The aim is to find the biaxial strain in the (001) plane at which NaAlSi2O6 (C2/c) has a minimum direct gap of 6.47 eV to within 0.02 eV, using r2SCAN in VASP 6.6.1. The settings open to us are limited to -1.5, -0.75, 0, +0.75 and +1.5 %.

At +1.5 % the result is 6.15 eV.

The opening run used the end setting and fell short. Only one side of the range is left to try, so the next run uses 0 %, giving 6.36 eV.

The last two points, joined by a straight line, meet the target at about −0.79 %. We used −0.75 %, the nearest setting, which gives 6.46 eV.

That is within the tolerance of the target, so the search stops here.